Our question concerns GaP (zinc blende): what thickness of a film with (110) faces brings its minimum direct gap to 2.56 eV, give or take 0.02 eV? To find out, we run HSE06@PBE calculations in GPAW 26.7.0. The structures entering these calculations come from an earlier relaxation with PBE. For this task, the runs have been set up at 3.9, 7.8, 11.7 and 15.6 Å and at no other settings.

The first calculation, at 15.6 Å, yields 2.47 eV. Run one took an extreme setting and fell short. Settings on one side are all that is left. Trying 7.8 Å gives 2.57 eV. That is close enough to the target of 2.56 eV, and the search stops after two runs.